I want to find, among 11 crystals that contain germanium, one with a band gap of 0.505 eV, within 0.100 eV. I compute the candidates one after another with PBE in VASP 6.6.1. The crystal structures were relaxed beforehand with PBEsol.

The mean atomic mass is already known for each candidate:

<table>
<tr><th>candidate</th><th>structure</th><th>mean atomic mass (u)</th></tr>
<tr><td>VW2SiGe5</td><td>Cm</td><td>90</td></tr>
<tr><td>SiGe9</td><td>I-4m2</td><td>68</td></tr>
<tr><td>SiGeO4</td><td>P-3m1</td><td>27</td></tr>
<tr><td>Ge3Sn3Te3Se2S</td><td>Cm</td><td>96</td></tr>
<tr><td>GeO2</td><td>P6_422</td><td>35</td></tr>
<tr><td>SiGe5N8</td><td>R-3m</td><td>36</td></tr>
<tr><td>Cs2Ag2SiGeO6</td><td>C2</td><td>57</td></tr>
<tr><td>HfSi4Ge2C3</td><td>P3m1</td><td>47</td></tr>
<tr><td>Si5Ge7</td><td>C2</td><td>54</td></tr>
<tr><td>CoCuSiGe</td><td>Pm</td><td>56</td></tr>
<tr><td>ZrSi7Ge4C4</td><td>P3m1</td><td>39</td></tr>
</table>

For crystals that contain germanium, earlier results show the mean atomic mass and the band gap mostly moving in opposite directions: a higher mean atomic mass, a smaller band gap. I choose the candidates with this in mind. The first candidate is CoCuSiGe, which gives 0.000 eV. The value is below the target. I move to Si5Ge7, whose mean atomic mass is lower (54 u), and obtain 0.530 eV. The result is close enough to 0.505 eV, so this crystal is my answer.